This search looks for the biaxial strain in the (110) plane at which the volume per atom of Ba2TiNbO6 (P4/mmm) comes to 13.28 Å³, within 0.04 Å³. Each run uses PET-OMAD-S in UPET 0.3.1. Only the values -2, -1, 0, +1 and +2 % can be sampled in the calculations.

The search begins at 0 %, which gives 13.11 Å³. The last value was too low. It is known that stretching a crystal usually gives it more volume. This points to +1 % as the next setting. The run gave 13.28 Å³. This value is close enough to the target. The search is complete after two runs.